Target for this search: a transverse speed of sound of 3.509 km/s, within 0.090 km/s, among 13 crystals with the rock-salt structure. Candidates are calculated in turn with PET-MAD-S 1.6 in UPET. Listed here is mean nearest-neighbour distance for the candidates, as found in earlier calculations.

| candidate | mean nearest-neighbour distance (Å) |
|---|---|
| NaH | 2.3920 |
| AlAs | 2.6360 |
| ZnTe | 2.8662 |
| MgSe | 2.7381 |
| CaTe | 3.1930 |
| VN | 2.0526 |
| TiAs | 2.5890 |
| LaN | 2.6170 |
| ZnO | 2.1316 |
| HgTe | 3.0515 |
| GeSn | 2.8818 |
| ZrC | 2.3619 |
| GaAs | 2.6621 |

For crystals with the rock-salt structure, earlier results indicate that transverse speed of sound mostly falls where mean nearest-neighbour distance is larger. The search uses this to pick candidates. Starting with ZnTe, the calculation gives 2.159 km/s. The value lies below the target. A candidate with a smaller mean nearest-neighbour distance is needed. NaH, at 2.3920 Å, gives 3.804 km/s. Next, TiAs is chosen, since its mean nearest-neighbour distance of 2.5890 Å lies nearest to the 2.4770 Å given by a straight line through the last two results. It gives 3.500 km/s. Here the result is within the tolerance around the target 3.509 km/s, so this is the crystal sought.